## Which of the crystals of four elements has the wanted Young's modulus?

The question is which of 10 crystals of four elements has a Young's modulus of 67 GPa, within 8 GPa. It is answered by calculating the Young's modulus of the candidates one by one, with PBEsol in Quantum ESPRESSO.

Earlier calculations have provided the mean nearest-neighbour distance of all candidates. They are collected in the following table.

```
candidate  structure  mean nearest-neighbour distance (Å)
Cd2HgTeS2       P3m1                               2.5707
AlGa2InO6         R3                               1.9300
BaCaLi2H6      Fm-3m                               2.0479
LaAlInN3        P3m1                               2.2728
AlB2AsP2       I-4m2                               2.0807
KLaTi2O6       Fm-3m                               2.1011
Ba2CuClO2       R-3m                               2.2943
K4Li4Te3S       I4mm                               2.8778
La2ScAlO6         Cm                               2.0209
Ga2InSb2P      I-4m2                               2.5631
```

In earlier results for crystals of four elements, crystals with a larger mean nearest-neighbour distance mostly showed a lower Young's modulus. Candidates are therefore picked with this trend in mind.

1. A value of 215 GPa is obtained for AlB2AsP2, the first candidate.
2. The value is too high. The next candidate is therefore Cd2HgTeS2, whose mean nearest-neighbour distance of 2.5707 Å is larger, and 40 GPa is found for it.
3. If a straight line is drawn through the last two results, the target is expected at a mean nearest-neighbour distance of about 2.4951 Å. The closest candidate left is Ga2InSb2P (2.5631 Å), for which 72 GPa is obtained.

With this crystal the target is reached, so no further candidates need to be calculated.